Among 16 crystals of space group Pm-3m, I searched for the one whose volume per atom is 11.415 Å³, with a tolerance of 0.800 Å³. I calculated the volume per atom for each candidate in turn using LDA in SIESTA. The table below lists the mean atomic mass of each candidate, which was already known.

```
candidate  mean atomic mass (u)
Pb4Te3Se                    161
Mg3PH3                       15
Mg3AsH3                      22
Sc3AgN                       51
Sc4SN3                       32
Mg3SbH3                      28
As                           75
Zr3HfCN3                     63
Li3ClO                       14
CaMg3Se4                     54
Sr4Te3Se                    102
Ba3SrF8                      54
Cd4S3O                       70
Pb3SbN                      151
Y3TlC                        97
SrCa3O4                      34
```

For crystals of space group Pm-3m, earlier results suggest that the volume per atom is mostly larger when the mean atomic mass is higher. I used this rule to pick candidates. The search started with Mg3PH3, whose volume per atom turned out to be 15.436 Å³. The value was too high. I therefore picked Li3ClO, with a lower mean atomic mass of 14 u, and got 11.008 Å³. This crystal is the one I was looking for, so the search ended there.